Adjusting the shear strain between [0001] and [11-20] to reach a wanted minimum direct gap in Li2TaSbO6 (R3)

Problem: at which shear strain between [0001] and [11-20] does the minimum direct gap of Li2TaSbO6 (R3) reach 3.49 eV, within 0.01 eV? We answer this with calculations using PBEsol in Quantum ESPRESSO. The calculations are limited to the settings 0, +1.5, +3 and +4.5 %.

We begin at +4.5 %. The result is 3.40 eV. A first result below the target at the outermost setting leaves only one direction open. The search therefore turns to +1.5 % and finds 3.50 eV. The tolerance is met. The search took two runs.